The question was at which strain along [010] under uniaxial stress the density of VSn2 (Fddd) comes to 8.084 g/cm³, within 0.004 g/cm³. We answered it with PET-OMAD-S calculations in UPET. Calculations are available only at -0.8, 0, +0.8 and +1.6 %.

The first run, at 0 %, gave 8.142 g/cm³. So far the result is too high. It is known that stretching a crystal usually lowers its density. The search therefore moves to +0.8 %. There the value is 8.114 g/cm³. A straight line through the last two runs reaches the target at about +1.66 %. The nearest available setting is +1.6 %, which gave 8.085 g/cm³. This meets the tolerance. In total, the search required three runs.